The task is to find, among 14 crystals of three elements, a crystal whose band gap is 1.05 eV within 0.10 eV. Each candidate is computed in turn with PBE in GPAW 26.7.0 with local orbitals. Structural relaxation was not part of these runs: it had been done before with PBEsol.

Already available for each candidate is its mean atomic mass, as listed here.

```
candidate              mean atomic mass (u)
Ga2AsP (Pmn2_1)                       61.34
CuBiTe2 (R3m)                        131.93
SiSn3C4 (P-43m)                       54.03
Ta2Co5Ir (Amm2)                      106.10
ZrCoSb (half-Heusler)                 90.64
SiPbC2 (P3m1)                         64.83
SiGeO4 (I4_1md)                       27.45
Si2GeC (P3m1)                         35.20
GaInO3 (R32)                          46.51
Cd6SeS5 (P-3m1)                       76.14
BeSe4S (I-4)                          59.49
AgPF4 (Cmmm)                          35.81
Si2GeN4 (P2_1/m)                      26.40
ZrTiSi4 (Amm2)                        41.91
```

Since earlier results for crystals of three elements show that a higher mean atomic mass mostly comes with a smaller band gap, the mean atomic mass serves as a guide. Starting with ZrTiSi4, the calculation gives a band gap of 0.00 eV. To bring the value up, the next candidate has a lower mean atomic mass: Si2GeN4 (26.40 u). It returns 3.68 eV. From a linear estimate, the target corresponds to a mean atomic mass near 37.48 u. The closest remaining crystal is AgPF4, at 35.81 u, and its result is 1.10 eV. With this crystal the search ends after three runs.